WMoO6 (Amm2): search over biaxial strain in the (001) plane for a target density

The question was at which biaxial strain in the (001) plane the density of WMoO6 (Amm2) came to 5.34 g/cm³, within 0.01 g/cm³. This was answered by PET-OMat-S calculations in UPET. The runs were limited to -1.6, -0.8, 0, +0.8 and +1.6 %. No other settings were possible.

The series began at 0 %, with a result of 5.43 g/cm³.

Result too high. Because stretching a crystal usually lowers its density, the search moved to +1.6 %, which returned 5.34 g/cm³.

That met the target within the tolerance. The search was closed after two runs.